### Finding the share of S replaced by Se that gives Na3BS3 (C2/c) a chosen density

The goal is a density of 3.0 g/cm³ for Na3BS3 (C2/c), with a tolerance of 0.1 g/cm³. We vary the share of S replaced by Se and calculate each case with r2SCAN in GPAW 26.7.0. Only a fixed set of settings can be run: 0, 33.3, 66.7, 83.3 and 100 %.

A first calculation at 0 % gives 2.0 g/cm³. The opening run, at one extreme of the settings, fell short of the target. Because of this, only settings on one side are left. We try 33.3 % next and obtain 2.4 g/cm³. Drawing a straight line through the last two results, we expect the target near 83 %. We run at 83.3 %, the closest setting available, and obtain 3.0 g/cm³. The result lies within the tolerance, so no further runs are needed.